## Setting the band gap of NaNbO3 (R3m) by adjusting the strain along [0001] under uniaxial stress

Aim: find the strain along [0001] under uniaxial stress at which NaNbO3 (R3m) has a band gap of 2.416 eV, within 0.004 eV, using PBEsol in GPAW. Settings are limited to -0.8, 0, +0.8 and +1.6 %.

Starting at 0 % gives 2.447 eV.
This is above the target. With a single run the direction is unclear, so +0.8 % is tried next: 2.474 eV.
Drawing a straight line through the last two results puts the target near −0.92 %. The closest available setting is −0.8 %, which gives 2.418 eV.
With this result inside the tolerance, the search is complete.